The aim was to identify the strain along [001] under uniaxial stress at which NiSi (Pnma) has a volume per atom of 12.215 Å³, within 0.006 Å³. To this end, PW91 calculations were carried out with SIESTA. No runs are possible at settings other than -1.2, 0, +1.2 and +2.4 %.

At 0 %, a value of 12.253 Å³ was obtained.

The value obtained so far was too high. Since stretching a crystal usually gives it more volume, the search moved to −1.2 %, which gave 12.217 Å³. This result agrees with the target within the tolerance, so that no further runs were required.